Which of 11 crystals of four elements has a maximum zone-centre phonon frequency without LO shift of 883 cm⁻¹, within 30 cm⁻¹? The maximum zone-centre phonon frequency without LO shift is calculated with PBEsol in VASP 6.6.1, one candidate at a time.

The known mean atomic masses of the candidates are listed below.

| candidate | structure | mean atomic mass (u) |
|---|---|---|
| TaNbAg2O6 | Amm2 | 59 |
| LaMgBN | P4/nmm | 47 |
| Mg2ZnCdO4 | P4mm | 36 |
| MgAlHC | P4/mmm | 16 |
| Mg3CdTe3Se | Pmm2 | 81 |
| Nb2VCN2 | I4/mmm | 46 |
| HgSnTeSe | Pmm2 | 131 |
| Na2ZrMoO6 | R3 | 33 |
| CsRbGe2I6 | Pm | 113 |
| AlGaInAs3 | P3m1 | 73 |
| TiSiCN | P4/mmm | 25 |

Among crystals of four elements, a higher mean atomic mass mostly goes with a lower maximum zone-centre phonon frequency without LO shift, according to earlier results. The search uses this as a guide.

For a start, CsRbGe2I6 is taken. Its maximum zone-centre phonon frequency without LO shift is 184 cm⁻¹.

That is too low, so the next candidate has a lower mean atomic mass: Na2ZrMoO6, with 33 u. It gives 883 cm⁻¹.

This is the crystal the search was aiming for.